## Crystals that contain indium screened for a given band gap

This search went through 15 crystals that contain indium to find one with a band gap of 3.286 eV, within 0.100 eV, with the band gap obtained for each candidate in turn from PBEsol calculations in the unnamed code. For each candidate, the volume per atom was available from previous calculations. These values are listed here.

| candidate | volume per atom (Å³) |
|---|---|
| Al3InSb4 (Amm2) | 30.435 |
| InBiC3N6 (R3c) | 15.770 |
| Ga2In2SbAs3 (R3m) | 26.906 |
| ScInN2 (R3m) | 14.789 |
| AlGa3In2As6 (C2) | 24.430 |
| In2SbP (P-4m2) | 29.761 |
| Cs2InSbBr6 (Fm-3m) | 38.080 |
| InCd (Fd-3m) | 23.832 |
| In2Ag3BiO6 (C2/m) | 15.692 |
| AlGaIn3Sb5 (Cm) | 32.192 |
| In2Pd (P4/mmm) | 20.772 |
| In4PN3 (P3m1) | 17.613 |
| Sc5InO9 (Cm) | 11.166 |
| ScInO3 (R3c) | 12.143 |
| Li2In2SeS3 (C2) | 23.198 |

Previous results for crystals that contain indium pointed to a smaller band gap in those with a larger volume per atom, and this served as the guide for the search.

InBiC3N6 was taken first, and its band gap came out at 2.600 eV.

The value fell short of the target, so the search turned to a crystal with a smaller volume per atom, ScInO3 at 12.143 Å³. The result was 2.845 eV.

That was too low, so a crystal with a smaller volume per atom came next: Sc5InO9, whose volume per atom was 11.166 Å³. It gave 3.332 eV.

With this result close enough to 3.286 eV, the search among the crystals was complete.